# Choosing the strain along [0001] under uniaxial stress that gives Ga2PN (P3m1) a wanted mean nearest-neighbour distance

The question is at which strain along [0001] under uniaxial stress the mean nearest-neighbour distance of Ga2PN (P3m1) reaches 2.070 Å, within 0.001 Å. Calculations with PBEsol in the unnamed code answer it. The available settings are limited to -1.2, 0, +1.2 and +2.4 %.

At 0 %, the first run gives 2.064 Å. The last value was too low. It is known that stretching a crystal usually moves its atoms apart. We therefore try +2.4 %. With this setting the result is 2.076 Å. A straight line through the last two runs reaches the target at about +1.2 %. The nearest available setting is +1.2 %. It gives 2.070 Å. The result falls inside the tolerance. The search is complete.